Finding the biaxial strain in the (0001) plane at which ZnCd4O5 (R-3m) reaches a target density

At what biaxial strain in the (0001) plane does ZnCd4O5 (R-3m) reach a density of 8.00 g/cm³, within 0.01 g/cm³? Calculations with PBEsol in VASP 6.6.1 can answer that, as follows. Of all the settings one might want, only -0.8, 0, +0.8 and +1.6 % can actually be computed.

At +1.6 % the result is 7.88 g/cm³. Here it helps to recall that stretching a crystal usually lowers its density. The value is currently too low, so the next run uses +0.8 % and gives 7.94 g/cm³.

A linear estimate based on the last two runs suggests 0.00 %. The closest setting is 0 %, and the calculation there gives 8.00 g/cm³. That counts as a match for the target, and the search is finished after three runs.

Here are all the runs described above, in the order they were made:

```
strain (%)  density (g/cm³)
1.6                    7.88
0.8                    7.94
0                      8.00
```